On finding a specified Fermi velocity among crystals of space group P4/mmm that contain tellurium

This section searches 9 crystals of space group P4/mmm that contain tellurium for a Fermi velocity of 7.157 ×10⁵ m/s within 0.100 ×10⁵ m/s, calculating one candidate at a time with LDA in FLEUR. The structures used here are those obtained earlier by relaxation with PBEsol. The mean atomic mass of each candidate is already known and is listed in the following table.

```
candidate,mean atomic mass (u)
ZnCdTe2,108
CrTlTe2,128
HgCdTe2,142
ScTlTe2,126
HgSnTeS,120
TlSbTe2,145
Cd2TeS,96
Eu2TeS,116
GaTlTe2,132
```

For crystals of space group P4/mmm that contain tellurium, previous calculations indicate that the Fermi velocity is mostly higher where the mean atomic mass is higher. The candidates are selected on this basis.

Starting with Eu2TeS, one obtains 0.601 ×10⁵ m/s.

Since the value is too low, the search moves to a higher mean atomic mass and takes TlSbTe2 (145 u), which yields 7.523 ×10⁵ m/s.

By a linear estimate, the target corresponds to a mean atomic mass of about 143 u. The candidate nearest to this, HgCdTe2 at 142 u, yields 7.179 ×10⁵ m/s.

This crystal is therefore the one sought, and the search ends.